The task is to find a crystal with a minimum direct gap of 2.06 eV, within 0.10 eV, among 15 crystals that contain gallium. Each candidate is calculated separately with revPBE in Quantum ESPRESSO. The calculations start from structures relaxed with another method, PBE. The mean atomic mass of every candidate is already known. The table lists it.

```json
[
  {"candidate": "AlGa7N8", "structure": "Cm", "mean atomic mass (u)": 39},
  {"candidate": "AlGaIn2N4", "structure": "Pm", "mean atomic mass (u)": 48},
  {"candidate": "Ga6As5P", "structure": "Cm", "mean atomic mass (u)": 69},
  {"candidate": "Ga3As2P", "structure": "P3m1", "mean atomic mass (u)": 65},
  {"candidate": "LuGa3O6", "structure": "Cm", "mean atomic mass (u)": 48},
  {"candidate": "InGaZnO4", "structure": "R3m", "mean atomic mass (u)": 45},
  {"candidate": "Al3GaB2N6", "structure": "P3m1", "mean atomic mass (u)": 21},
  {"candidate": "ScAl2GaO6", "structure": "R3", "mean atomic mass (u)": 26},
  {"candidate": "Al3GaIn2N6", "structure": "P3m1", "mean atomic mass (u)": 39},
  {"candidate": "Ga2TeS2", "structure": "I4_1md", "mean atomic mass (u)": 66},
  {"candidate": "GaInN2", "structure": "P3m1", "mean atomic mass (u)": 53},
  {"candidate": "Ga2SiGeO7", "structure": "Cm", "mean atomic mass (u)": 32},
  {"candidate": "Al2GaInO6", "structure": "R3", "mean atomic mass (u)": 33},
  {"candidate": "LuAlGa2O6", "structure": "Cm", "mean atomic mass (u)": 44},
  {"candidate": "AlGa3O6", "structure": "Cm", "mean atomic mass (u)": 33}
]
```

Among crystals that contain gallium, a higher mean atomic mass has in earlier results mostly gone together with a smaller minimum direct gap. The search draws on this tendency. The search starts with ScAl2GaO6. The result is 4.33 eV. The next candidate, GaInN2, has a higher mean atomic mass of 53 u, since the last result was too high. It gives 0.26 eV. Since the value is too low, the next candidate should have a lower mean atomic mass. For Ga2SiGeO7 (32 u), the result is 2.64 eV. Too high a result points to a crystal with a higher mean atomic mass. The choice is AlGa7N8, with 39 u. It yields 2.07 eV. The result falls within the tolerance around the target. This crystal is therefore the one looked for, found after four runs.